## Search among crystals of space group R3m that contain arsenic for a given minimum direct gap

Among 13 crystals of space group R3m that contain arsenic, one with a minimum direct gap of 0.9 eV, within 0.1 eV, was sought by calculating candidates in sequence with VASP 6.6.1 and r2SCAN. The geometry of each crystal comes from a prior relaxation with PBEsol. The mean atomic mass of each candidate is already known and is listed below.

| candidate | mean atomic mass (u) |
|---|---|
| CoAgAsCl | 69.3 |
| Al5As4P | 46.6 |
| Al3In2AsP4 | 50.9 |
| AlGa6As4P3 | 59.9 |
| AlGa4As4P | 63.7 |
| Al2B3As5 | 46.1 |
| AlGa4As2P3 | 54.9 |
| Ga5As4P | 67.9 |
| Al5AsP4 | 33.4 |
| In5As4P | 90.5 |
| Ga2In5As6P | 85.3 |
| Ga3In2As5 | 81.3 |
| Al4As3P | 45.5 |

Among crystals of space group R3m that contain arsenic, a higher mean atomic mass has mostly gone with a smaller minimum direct gap in earlier results. This guided the choice of candidates.

I began with Al4As3P, which gave 2.6 eV. With the result too high, a higher mean atomic mass was called for, and Ga3In2As5 (81.3 u) came next, giving 0.2 eV. I estimated the required mean atomic mass at about 70.9 u with a straight line through the last two points. CoAgAsCl, at 69.3 u, was the closest match left and gave 0.9 eV. Its value matches the target of 0.9 eV within the tolerance, so this is the crystal I was looking for.